# Picking a crystal by its formation energy from crystals of space group Cm

Using MACE-MPA-0+D3(BJ) in MACE 0.3.16, I calculate the formation energy of 11 crystals of space group Cm one by one until one comes to -3.52 eV/atom, within 0.10 eV/atom. For each candidate I already have the mean atomic mass, shown in the table below.

\begin{tabular}{lr}
\hline
candidate & mean atomic mass (u) \\
\hline
GaIn3Se4 & 91 \\
Y3AlO6 & 39 \\
Zn2AlGa2InO8 & 39 \\
ZrHf2GeO8 & 54 \\
Ga3In3Sb4P2 & 92 \\
HfSnSe2S2 & 87 \\
Al3In3Sb4As2 & 89 \\
Sn4Se3S5 & 73 \\
Al2In2PN3 & 45 \\
Al2GaIn2As5 & 73 \\
Al3In3Sb2As2P2 & 73 \\
\hline
\end{tabular}

For crystals of space group Cm, a higher mean atomic mass has mostly gone with a higher formation energy in earlier results, and this guides my choice.

I start with Ga3In3Sb4P2. The calculation gives -0.11 eV/atom. This is too high, so I take a crystal with a lower mean atomic mass next: Y3AlO6, whose mean atomic mass is 39 u. It gives -3.51 eV/atom. With this result I have found the crystal I was looking for.